Matching a wanted formation energy within a set of crystals of four elements

Here we search 10 crystals of four elements for a formation energy of −0.54 eV/atom, allowing 0.08 eV/atom. The calculations use PBE in VASP and treat one candidate at a time. Earlier calculations provide the mean nearest-neighbour distance of every candidate, which we collect here.

| candidate | mean nearest-neighbour distance (Å) |
|---|---|
| TiIr3Si3Ge (Pm) | 2.441 |
| Ba4SnPbO8 (P2/m) | 2.324 |
| LiZrNbCu (Pmm2) | 2.639 |
| LiCuRhBi (F-43m) | 2.781 |
| Cs2AlCuCl6 (Fm-3m) | 2.654 |
| Zn2Cd3HgTe6 (Cm) | 2.759 |
| SrRu2PbO6 (I-42m) | 2.117 |
| InPtRuSb (Cm) | 2.711 |
| CdCu2SnO4 (P-3m1) | 1.926 |
| TaNb2VO8 (Cmmm) | 2.006 |

For crystals of four elements, earlier results suggest a simple trend: the mean nearest-neighbour distance and the formation energy tend to rise together, so a larger mean nearest-neighbour distance mostly means a higher formation energy. We let this trend guide the search.

We begin with TaNb2VO8, which gives −2.60 eV/atom. The result is below the target. We therefore choose a candidate with a larger mean nearest-neighbour distance, namely InPtRuSb at 2.711 Å, and obtain −0.19 eV/atom. From a linear estimate based on the last two runs, the target should lie at a mean nearest-neighbour distance near 2.609 Å. The closest candidate left is LiZrNbCu, with 2.639 Å. Its result is 0.19 eV/atom. The result for LiZrNbCu moved away from the target, against the rule of thumb, so the mean nearest-neighbour distance is not all that counts. We continue the search. Since the value is too high, the next candidate should have a smaller mean nearest-neighbour distance. We take TiIr3Si3Ge, with 2.441 Å, which gives −0.57 eV/atom. That matches the target of −0.54 eV/atom, so this is the crystal we wanted, and the search is complete after four runs.